The question considered is which of 15 crystals that contain germanium reaches a band gap of 2.071 eV, with a tolerance of 0.100 eV. The band gap is computed candidate by candidate, with PBE0@PBE in GPAW 26.7.0. The geometries used here were obtained from an earlier relaxation with rev-vdW-DF2.

The mean atomic mass, known for all candidates, is given in the table below.

```
candidate    structure  mean atomic mass (u)
Ge6Sn2SeS7          Cm                  61.0
GeSnBi4Te8        C2/m                 146.3
GeSnTeSe        Pmc2_1                  99.5
GeSnTeSe            Pm                  99.5
GeSnS2          Pmn2_1                  63.9
Ge3SnTe2Se2         Pm                  93.7
GePbO2              Cm                  78.0
GePbO2            P4mm                  78.0
MgGeO2          Cmc2_1                  32.2
GeF2            rutile                  36.9
Ge4Se3S           Pmm2                  69.9
Ge8TeSe3S4          Cm                  67.1
GeI2         CdI2 type                 108.8
CdGe2I6          P-3m1                 113.2
Mg2GeSnO4           Cm                  38.0
```

Earlier results for crystals that contain germanium show that those with a higher mean atomic mass mostly have a smaller band gap. This guides the choice of the next candidate. Ge4Se3S is taken first. Its band gap comes out as 1.379 eV. Since the result is below target, Ge6Sn2SeS7 is chosen for its lower mean atomic mass of 61.0 u. It gives 2.003 eV. The search is complete: Ge6Sn2SeS7 reaches 2.003 eV, within the tolerance.